## Search for the pressure that gives AlGaIn2S6 (P-6m2) a target volume per atom

The question is at which pressure the volume per atom of AlGaIn2S6 (P-6m2) reaches 20.797 Å³, within 0.050 Å³. Calculations with PBE in VASP answer it. Only the settings 0, 1, 2 and 3 GPa are available for runs.

The search starts at 0 GPa. The result is 21.446 Å³.

The current value is too high. It is known that pressure lowers the volume per atom. The next setting is chosen on that basis. The run uses 1 GPa. It gives 21.168 Å³.

A linear estimate from the last two runs gives about 2.3 GPa. The closest setting available is 2 GPa. The run there gives 20.908 Å³.

The result moved toward the target but did not reach it. So the search continues to 3 GPa. It gives 20.667 Å³.

The settings 2 GPa and 3 GPa are neighbours in the range. The target of 20.797 Å³ lies between their results. Neither result is within the tolerance. The closer one is 2 GPa, with 20.908 Å³. A straight line between the two results reaches the target at about 2.5 GPa.